We want to find, among 11 crystals of space group R-3 that contain cobalt, one with a net spin moment per atom of 0.286 μB, give or take 0.010 μB. I calculate the net spin moment per atom with PBE in VASP for one candidate after the other.

Here is the volume per atom of each candidate, as known from earlier calculations:

```
candidate    volume per atom (Å³)
Co3NiSb12                   23.90
La2CoNiSe6                  21.65
CoNiC2O6                     9.38
Al7Ga6Co13                  12.21
Co3NiSb6As6                 20.82
MnCoO3                       9.77
CdCoC2S6                    17.36
CdCoO3                      11.30
Co3PdSb8                    21.19
Co6Pd14Sb7                  16.00
Co3AuSb8                    21.61
```

What helps here is that, for crystals of space group R-3 that contain cobalt, earlier results show a larger volume per atom mostly going with a smaller net spin moment per atom. I picked candidates on that basis.

Starting with MnCoO3, the result was 1.199 μB. Too high, so the search moved to a larger volume per atom. The next candidate, Co3NiSb12 with 23.90 Å³, gave 0.000 μB. A straight line through the last two results puts the target at a volume per atom of about 20.53 Å³. Of the candidates left, Co3NiSb6As6 comes nearest, at 20.82 Å³, and it gave 0.000 μB. The result lies below the target. The next candidate was Co6Pd14Sb7, with a smaller volume per atom of 16.00 Å³, and it gave 0.270 μB. That is too low, so the next candidate has a smaller volume per atom: Al7Ga6Co13, with 12.21 Å³. It gave 0.291 μB. Since that is close enough to 0.286 μB, this crystal is the one the search was meant to find, and the search ends after five runs.